# On the choice of pressure that gives SiS2 (CdI2 type) a desired band gap

Calculations with r2SCAN-L in VASP 6.6.1 are used to determine the pressure at which SiS2 (CdI2 type) attains a band gap of 1.46 eV, to within 0.02 eV. It should be said that the structures were not relaxed in these calculations but had been relaxed beforehand with HSE06+D3. The calculations, however, can be carried out only at the settings 0, 2, 4 and 8 GPa, and the answer must therefore be sought among these values.

At 0 GPa, the starting point, the result is 1.65 eV. The search began at an end of the available settings, where the result proved too high. With every remaining option on the opposite side, the natural next step was 2 GPa, and it produced 1.63 eV. Since the last step moved towards the target without reaching it, the setting is carried on to 4 GPa, which yields 1.46 eV. This meets the target 1.46 eV within the tolerance, which concludes the search after three runs.